The biaxial strain in the (111) plane is varied until the calculated band gap of C (diamond) comes within 0.004 eV of 4.005 eV. All runs use PBEsol in Quantum ESPRESSO. No settings other than -1, -0.5, 0, +0.5 and +1 % are accessible to calculation.

Starting at +1 %, the calculation gives 3.970 eV.

The value from the first run was too low, and that run already used an extreme setting. So the search can only go one way. +0.5 % comes next and gives 4.003 eV. As this is within the tolerance of the target value, no further runs were made. The search required two runs.